## Finding the biaxial strain in the (001) plane that gives Si2GeO6 (C222) a target strain normal to the plane

Calculations with PBEsol in GPAW are used to find out at which biaxial strain in the (001) plane the strain normal to the plane of Si2GeO6 (C222) equals -2.1 %, to within 0.2 %. Runs are available only at the following settings: -1.6, -0.8, +0.8 and +1.6 %.

The first run, at +0.8 %, gives -1.0 %. The current result is too high. Since a crystal that is stretched in a plane usually gets thinner across it, the next setting is chosen on the side that corrects this, which is +1.6 %. It gives -2.1 %. With this result inside the tolerance, the workflow stops, having used two runs in total.